Identifying a crystal with a specified Young's modulus among crystals of space group I4/mmm

We looked for a Young's modulus of 214 GPa, within 7 GPa, among 13 crystals of space group I4/mmm. One candidate at a time was calculated with SevenNet-0 in SevenNet. Earlier calculations provide the mean nearest-neighbour distance for every candidate. These values are given in the following table.

| candidate | mean nearest-neighbour distance (Å) |
|---|---|
| Cd4Ag5 | 2.9316 |
| Mg6ZnO7 | 2.1236 |
| KLaZrSnO6 | 2.2201 |
| Hf2Ta5C7 | 2.2418 |
| Sr2TiN2Cl2 | 2.4187 |
| Ta3Cu2 | 2.7107 |
| NbW2 | 2.7453 |
| CsRb3H2Br2 | 3.3766 |
| FeCo4 | 2.4199 |
| Ba3Zr2O7 | 2.2891 |
| ThPd2Ge2 | 2.6700 |
| AlIn4N5 | 2.2291 |
| Bi2SeO2 | 2.5371 |

Among crystals of space group I4/mmm, a larger mean nearest-neighbour distance mostly goes with a lower Young's modulus, according to earlier results. We use this to guide the search.

We started with AlIn4N5, which gave 205 GPa. The last result fell short of the target. We therefore moved to a smaller mean nearest-neighbour distance and calculated KLaZrSnO6 (2.2201 Å), obtaining 198 GPa. For KLaZrSnO6, the result went in the wrong direction. The mean nearest-neighbour distance alone therefore does not settle the outcome. With the result below the target, we turned to Mg6ZnO7, whose mean nearest-neighbour distance of 2.1236 Å is smaller. It yielded 213 GPa. The search ended with Mg6ZnO7, which gave 213 GPa and met the target of 214 GPa.